For SiO2 (P3_221), we look for the pressure at which the lattice parameter c comes to 5.4019 Å, within 0.0090 Å. Each run is a calculation with PET-OMat-S in UPET 0.3.1. Calculations are available only at the following settings: 0, 1.5, 3 and 6 GPa.

We start at 6 GPa and obtain 5.3324 Å. The value so far is too low. Since pressure usually shortens the lattice parameters, the next setting should lie on the side this indicates, so we try 3 GPa. It gives 5.4028 Å. With this, the target of 5.4019 Å is met within the tolerance, and the search is complete. For exactly 5.4019 Å, interpolation between the runs gives about 3.04 GPa.